Problem: find one of 12 films with (001) faces that contain oxygen with an electron affinity of 5.9 eV, allowing 0.2 eV. Calculations use PBE in GPAW 26.7.0, one candidate at a time. The band gap of each candidate is known from earlier calculations and is listed below.

```
candidate,crystal structure,film,band gap (eV)
MgGeO3(001),C2/m,11.8 Å,2.5
Ag2SO4(001),Fddd,6.1 Å,1.7
MgO(001),rock salt,8.5 Å,3.5
ZnSn2O5(001),Cmcm,15.6 Å,0.7
BiVO4(001),I4_1/a,11.8 Å,2.2
GeSnO4(001),P2/c,10.1 Å,0.7
TiWO4(001),P2/c,4.9 Å,1.0
MgHf2O5(001),Cmcm,10.5 Å,3.5
Zr3Ti3Se4O8(001),–,"8 Å, Se at the surface",1.0
AlPO4(001),P2_1,9.0 Å,3.8
GeO2(001),C2/m,19.2 Å,1.4
NbInO4(001),P2/c,5.2 Å,2.5
```

For films with (001) faces that contain oxygen, earlier results indicate that the electron affinity is mostly smaller where the band gap is larger. The choice of candidates follows this trend.

The first run concerns BiVO4(001) and gives 5.0 eV. The result is below target, so a smaller band gap is called for. GeO2(001) has 1.4 eV and comes out at 5.9 eV. This crystal is the one sought, and the search ends.